Goal: find the pressure at which Si3Sn (P3m1) has a volume per atom of 23.259 Å³ (±0.040 Å³). All runs used GFN1-xTB in tblite. Runs are only available at 0, 1, 2 and 3 GPa.

I started at 1 GPa and got 23.812 Å³. Pressure lowers the volume per atom. With the current value too high, that points to 3 GPa, and the run there gives 23.260 Å³. Close enough to 23.259 Å³, so that ends the search after two runs.